### Finding the biaxial strain in the (0001) plane at which SiSn (wurtzite) reaches a target volume per atom

At which biaxial strain in the (0001) plane does the volume per atom of SiSn (wurtzite) reach 27.865 Å³, within 0.030 Å³? This section answers the question with GFN1-xTB calculations in tblite. Calculations are available only at -0.5, 0, +0.5 and +1 %.

A first calculation at +0.5 % yields 27.701 Å³. So far the value is too low. It is known that stretching a crystal usually gives it more volume. The next run accordingly used +1 % and obtained 27.883 Å³. The result is close enough to 27.865 Å³ to lie within the tolerance, so the search stops here.